Here we search for the pressure that brings the volume per atom of Mg2TiO4 (spinel) to 10.05 Å³ within 0.03 Å³, using PBEsol in the unnamed plane-wave code. Keep in mind that runs are possible only at 0, 2.5, 5, 7.5 and 10 GPa.

The first run, at 0 GPa, gives 10.51 Å³. So far the result is too high. We know that pressure lowers the volume per atom, and this tells us which side to move to. The next setting is 2.5 GPa, and it gives 10.35 Å³. From the last two runs, a straight line suggests 7.2 GPa. We take the nearest available setting, 7.5 GPa, and obtain 10.07 Å³. That is within the tolerance, and the search ends here.

The following table summarises the runs discussed so far, from first to last.

| pressure (GPa) | volume per atom (Å³) |
|---|---|
| 0 | 10.51 |
| 2.5 | 10.35 |
| 7.5 | 10.07 |